Calculations at the PBEsol level in VASP were used to locate the pressure at which SrEuTi2O6 (Fm-3m) attains a change in volume per atom of -5.5 %, to within 0.2 %. Runs can be carried out only at 3, 6, 9 and 12 GPa, with no intermediate settings.

The search starts at 9 GPa with a result of -4.2 %. This is too high, and since a single run does not show which direction to take, a second run was made at 3 GPa, giving -1.5 %. The linear estimate based on the last two runs is about 11.9 GPa, and the closest setting that can be used, 12 GPa, gives -5.5 %. This agrees with the target of -5.5 % within the tolerance, and the search therefore ends here.

Each of the runs mentioned above appears in the table below, which preserves the order of execution.

| pressure (GPa) | change in volume (%) |
|---|---|
| 9 | -4.2 |
| 3 | -1.5 |
| 12 | -5.5 |